Among 12 crystals of three elements, a crystal with a band gap of 2.26 eV, to within 0.10 eV, was sought. Candidates were calculated one after another with PBE0, using VASP. The crystal structures had been relaxed beforehand with r2SCAN+rVV10.

The table below gives the known mean atomic mass of each candidate.

| candidate | structure | mean atomic mass (u) |
|---|---|---|
| CrSiTe3 | R-3 | 93 |
| GePb5O8 | P-1 | 88 |
| CrSiS3 | R-3 | 35 |
| WMo3S8 | Imm2 | 61 |
| PtSn3Se8 | P-3m1 | 99 |
| W3MoTe8 | Imm2 | 139 |
| MgSn3O4 | P4mm | 56 |
| ZnSn3O4 | P4mm | 61 |
| GeSn3O4 | P4mm | 62 |
| Bi4Te3S3 | C2/m | 131 |
| AlBN2 | Pmm2 | 16 |
| WMo3Te8 | Imm2 | 124 |

Earlier work on crystals of three elements had shown a general tendency for a higher mean atomic mass to accompany a smaller band gap, and the search followed this tendency. For CrSiS3, the first candidate, the calculated band gap was 2.75 eV. Being too high, the result led to the choice of MgSn3O4, a crystal with a higher mean atomic mass of 56 u, which yielded 2.23 eV. This crystal satisfied the requirement of 2.26 eV, and the search closed after two runs.